# Volume per atom of GaAlSb2 (R3m) as a function of biaxial strain in the (0001) plane

The target is a volume per atom of 29.656 Å³ for GaAlSb2 (R3m), with a tolerance of 0.030 Å³. The setting varied is biaxial strain in the (0001) plane, and each point is calculated with PET-MAD-S 1.6 in UPET. Only 0, +0.5, +1 and +1.5 % can be used as settings for the runs.

The first run, at 0 %, gives 29.242 Å³.

The value so far is too low. Since stretching a crystal usually gives it more volume, the next run uses +1 %, which gives 29.670 Å³.

This is within the tolerance, so the search ends after two runs.

Between the runs, interpolation gives about +0.967 % for exactly 29.656 Å³.